The question here is at which share of S replaced by O the lattice parameter a of NaBiS2 (I4_1/amd) reaches 5.51 Å, within 0.04 Å. I answered it with r2SCAN calculations in VASP. The set of possible settings is 0, 25, 50 and 100 %, and no others can be run.

The first calculation is at 0 %. The result is 5.66 Å.
A value above the target at the end of the range leaves only one direction open. The run with 50 % comes next and gives 5.37 Å.
I drew a straight line through the last two results. It meets the target at about 26 %. The nearest setting is 25 %, which gives 5.52 Å.
This is within the tolerance. The search is complete.